Hg3PbTe3Se (P4/mmm): setting the change in volume per atom by pressure

The question is which pressure brings the change in volume per atom of Hg3PbTe3Se (P4/mmm) to −6.692 %, within 0.300 %. Calculations with PBEsol in VASP answer it. Runs are possible only at 1.5, 3, 4.5 and 6 GPa.

The first run, at 6 GPa, gives −8.503 %. The first setting lay at the edge of the range. The resulting value was too low. The search could only continue in one direction. It continued with 4.5 GPa. The value there is −6.769 %. This matches the target within the tolerance. The search ends here.